The thickness of a film with (111) faces needed for a chosen electron affinity in CdF2 (fluorite)

Target: an electron affinity of 5.236 eV for CdF2 (fluorite), with a tolerance of 0.004 eV. We vary the thickness of a film with (111) faces and calculate each case with PBE in Quantum ESPRESSO. Any run has to use one of 9.5, 12.7, 15.9 and 19 Å. Settings in between are not available.

The first calculation is at 12.7 Å, and it gives 5.280 eV.

This is above the target, and one run is not enough to know which way to move. At 19 Å the result is 5.321 eV.

That step went the wrong way, so we try 9.5 Å, on the other side. It gives 5.237 eV.

This is close enough to 5.236 eV, within the tolerance. The search ends after three runs.